**Matching a wanted formation energy within crystals that contain molybdenum**

Question: which of 8 crystals that contain molybdenum has a formation energy of 0.317 eV/atom, within 0.040 eV/atom? The formation energy is calculated one candidate at a time with PBE in VASP. Known mean atomic mass of each candidate:

```
candidate	structure	mean atomic mass (u)
Ta2MoSiO8	P-4m2	51.2
CaMo6S8	R-3	58.2
Mo2C	Pbcn	68.0
TaW2MoP4	P-6m2	96.1
MnMo4As	P4/mcc	85.6
WMo6	C2/m	108.5
Ta5MoN6	P-31m	90.4
Cr2Tl12Mo	Cm	176.8
```

For crystals that contain molybdenum, earlier results link mean atomic mass and formation energy: where the mean atomic mass is higher, the formation energy is mostly higher as well. This sets the order of the search.

The search starts at Ta2MoSiO8, which gives a formation energy of −2.032 eV/atom. Too low. Cr2Tl12Mo, whose mean atomic mass is 176.8 u, is higher in mean atomic mass and gives 0.323 eV/atom. This crystal is the one that was looked for, and the search ends.